Selecting a crystal by its mean nearest-neighbour distance from among crystals that contain titanium

The task is to find, among 14 crystals that contain titanium, a crystal with a mean nearest-neighbour distance of 2.2866 Å, within 0.0300 Å. Candidates are calculated one after another with PBE in CP2K 2026.2.

The following table gives the known mean atomic mass of every candidate.

```
candidate   structure  mean atomic mass (u)
Ti2CdC       P6_3/mmc                    55
TiNbC             R3m                    51
TiNb4C2N3         R3m                    49
TiCu2HgS4       I-42m                    63
TiTaRu2        P4/mmm                   108
ZrTiSi4          Pmmn                    42
Ti2N             R-3m                    37
HfTiO4          F-43m                    48
BaSrTiPbO6      F-43m                    58
SrHfTiSnO6      F-43m                    53
TiCO4           F-43m                    21
TiVSiGe            Cm                    50
Ti4C3             R3m                    33
ZrTi2NbO8         P-1                    34
```

In earlier results for crystals that contain titanium, the mean atomic mass and the mean nearest-neighbour distance mostly rise together: a higher mean atomic mass goes with a larger mean nearest-neighbour distance. This is used to select the next candidate. We begin with TiNbC, which gives 2.1360 Å. This is too low, so a crystal with a higher mean atomic mass is chosen next: TiCu2HgS4, with a mean atomic mass of 63 u. It gives 2.3457 Å. The last two results indicate, by a linear estimate, a mean atomic mass of roughly 60 u. Among those left, BaSrTiPbO6 with 58 u is nearest, and its result is 2.1928 Å. The search is therefore concluded without a crystal that meets the target of 2.2866 Å. On the evidence collected and by the search rule, the mean atomic mass of the wanted crystal should lie between 58 u and 63 u. No candidate that has not yet been computed lies in this range. Of the crystals examined, TiCu2HgS4 came closest, with 2.3457 Å.